Finding the pressure that gives BaMnO3 (P6_3/mmc) the mean nearest-neighbour distance we want

The question here is simple: which pressure gives BaMnO3 (P6_3/mmc) a mean nearest-neighbour distance of 2.0831 Å, to within 0.0008 Å? We answer it step by step with PBEsol calculations in VASP. Only the following settings are available for the runs: 0, 1.5, 3 and 4.5 GPa.

The first run, at 3 GPa, gives 2.0775 Å. So far the value is too low. Since pressure usually brings the atoms closer together, the next setting to try is 1.5 GPa, which gives 2.0831 Å. That meets the target: at 1.5 GPa the value is 2.0831 Å.